Calculations at the optB86b-vdW level in VASP were used to locate the biaxial strain in the (001) plane at which SnPbSeS (Pmm2) attains a volume per atom of 27.126 Å³, to within 0.030 Å³. Runs can be carried out only at -2.25, -1.5, -0.75 and 0 %, with no intermediate settings.

A first calculation at 0 % gives a value of 27.348 Å³. With the current value too high, the choice of the next setting follows from the fact that stretching a crystal usually gives it more volume. Accordingly, −1.5 % is calculated next and yields 26.895 Å³. A straight line through the last two runs reaches the target at about −0.74 %. The nearest available setting is −0.75 %, which gives 27.113 Å³. This agrees with the target of 27.126 Å³ within the tolerance, and the search therefore ends here.

For completeness, every run discussed in this section is collected in the following table in chronological order.

| strain (%) | volume per atom (Å³) |
|---|---|
| 0 | 27.348 |
| −1.5 | 26.895 |
| −0.75 | 27.113 |